This section searches for the pressure that gives Na3CuI4 (R-3m) a mean nearest-neighbour distance of 3.0849 Å, with a tolerance of 0.0040 Å. All runs use PBE, as implemented in SIESTA. Calculations are available only at 0, 0.5, 1, 1.5 and 2 GPa.

We start at 0 GPa, which gives 3.1273 Å. It is known that pressure usually brings the atoms closer together. With the value so far too high, the search moves to 0.5 GPa, which yields 3.1042 Å. A straight line through the two latest runs meets the target at roughly 0.92 GPa. The next run is therefore at 1 GPa, the nearest available setting, giving 3.0843 Å. With this result inside the tolerance, the search is complete after three runs.